Task: search 12 films with (110) faces for a maximum atomic spin moment of 3.038 μB within 0.100 μB, running r2SCAN in VASP for one candidate at a time. Before these calculations, the crystal structures were relaxed with PBEsol.

From earlier calculations, the candidates have the following values of density of states near the Fermi level.

| candidate | crystal structure | film | DOS within 0.2 eV of the Fermi level (states/eV per atom) |
|---|---|---|---|
| CoNi(110) | P4/mmm | 5.1 Å | 0.923 |
| NiPt(110) | P4/mmm | 9.5 Å | 1.063 |
| CoNiCu2(110) | Pmmm | 4.1 Å | 0.689 |
| AlFe3(110) | Fm-3m | 4.0 Å | 0.786 |
| MnFeSi4(110) | – | 8 Å, Mn at the surface | 0.497 |
| FeCo(110) | CsCl type | 11.9 Å | 0.405 |
| MnFeNiPd(110) | P4mm | 7.6 Å | 0.546 |
| MnFe2NiPt2(110) | P4/mmm | 7.6 Å | 0.690 |
| MgFeRh2(110) | – | 8 Å, Mg at the surface | 0.423 |
| TiTa2(110) | – | 14 Å, Ti at the surface | 1.194 |
| Ti2Co(110) | I4/mmm | 10.4 Å | 0.790 |
| MnFeNi(110) | Pmmm | 6.0 Å | 0.895 |

Earlier results for films with (110) faces show that a higher density of states near the Fermi level mostly goes with a smaller maximum atomic spin moment. This guides the choice.

First, CoNiCu2(110). Its maximum atomic spin moment comes out as 1.998 μB.

Since the value is too low, MnFeSi4(110) follows, its density of states near the Fermi level being lower at 0.497 states/eV per atom. It yields 3.081 μB.

Its value matches 3.038 μB within the tolerance, so this is the crystal looked for.